# Fermi velocity of CoCu (NiAs type) as a function of biaxial strain in the (0001) plane

For CoCu (NiAs type), the biaxial strain in the (0001) plane is varied until the Fermi velocity is within 0.004 ×10⁵ m/s of 4.006 ×10⁵ m/s. The runs use revTPSS in VASP. The calculations use geometries relaxed earlier with PBEsol. Results can be obtained for 0, +0.5, +1 and +1.5 %, and for no setting in between or beyond.

Starting at +1.5 %, the result is 3.978 ×10⁵ m/s.

Starting from an extreme setting gave a value that is too low. That leaves settings on one side only, and the next run, with +0.5 %, gives 4.032 ×10⁵ m/s.

A linear estimate based on the last two runs gives roughly +0.98 %. The next run uses +1 %, nearest to that, and yields 4.005 ×10⁵ m/s.

This meets the target within the tolerance. The search ends after three runs.